Task: find the share of Te replaced by Se that gives TiSn3Te4S4 (C2/m) a mean nearest-neighbour distance of 2.58 Å, within 0.01 Å. The answer comes from PBEsol calculations done in VASP. A run can be set up at 0, 25, 50, 75 and 100 %, but not at any other setting.

Starting at 0 %, the calculation gives 2.63 Å. The result of the first run, taken at an end of the available settings, is too high. This leaves the settings on one side only. With 25 %, the calculation gives 2.60 Å. A straight line through the last two runs reaches the target at about 42 %. The nearest available setting is 50 %, which gives 2.58 Å. The target is met at 50 %, where the value is 2.58 Å. The search needed three runs.